# Determination of the share of Cd replaced by Hg at which CdTe (zinc blende) attains a prescribed lattice parameter a

At which share of Cd replaced by Hg does the lattice parameter a of CdTe (zinc blende) come to 6.433 Å, within 0.002 Å? Calculations with PBEsol+D3(BJ), carried out in GPAW, are used to answer this. Calculations can be carried out only at the following settings: 0, 25, 50, 75 and 100 %.

At 75 %, the first calculation yields 6.423 Å. The result lies below the target, and one run alone does not indicate the direction of change. A second run at 25 % gives 6.402 Å. The straight line through the two most recent results meets the target at roughly 99 %. At 100 %, the nearest setting available, the result is 6.433 Å. This result is acceptable within the tolerance, which ends the search.